I looked for the isotropic strain at which the pressure of Cs3P (P6/mmm) reaches 2.1 GPa, within 0.1 GPa, by calculating it with PBEsol in the unnamed plane-wave code. Only -5.43, -4.1, -1.82 and +1 % can be used as settings.

Starting at -1.82 %, I obtain 0.5 GPa.

I found the value to be too low. As compressing the lattice raises the pressure, the next setting to try was -5.43 %, and it gave 2.1 GPa. The run at -5.43 % gives 2.1 GPa, which meets the target of 2.1 GPa.